Target maximum zone-centre phonon frequency without LO shift within a set of crystals that contain calcium

The aim is to find which of 11 crystals that contain calcium has a maximum zone-centre phonon frequency without LO shift of 347.89 cm⁻¹, to within 20.00 cm⁻¹. The maximum zone-centre phonon frequency without LO shift is calculated for one candidate at a time with MACE-MPA-0 in MACE 0.3.16. The volume per atom of each candidate is known from earlier calculations and is listed below.

| candidate | structure | volume per atom (Å³) |
|---|---|---|
| Ca2LiInO4 | P4/mmm | 13.69 |
| Ca2MgO3 | P-3m1 | 12.57 |
| BaCa3O4 | C2/m | 16.14 |
| K2CaTiO4 | Pmm2 | 14.57 |
| BaCaSn2O6 | Fm-3m | 14.07 |
| SrCaZr2O6 | P4/mmm | 14.59 |
| Ca2AuAs | Heusler | 24.06 |
| BaCaZrHfO6 | Pmmm | 14.61 |
| Ca2InPO2 | I4/mmm | 17.76 |
| BaCaNb2O6 | Imm2 | 13.54 |
| CaZrSi2 | Amm2 | 19.89 |

Among crystals that contain calcium, a larger volume per atom has mostly gone with a lower maximum zone-centre phonon frequency without LO shift in earlier results. This trend is used to choose which candidate to try. Ca2LiInO4 is taken first, and its maximum zone-centre phonon frequency without LO shift is 689.14 cm⁻¹. This is too high, so a crystal with a larger volume per atom comes next: CaZrSi2, whose volume per atom is 19.89 Å³. It gives 338.44 cm⁻¹. With this the search is complete after two runs: this is the crystal required.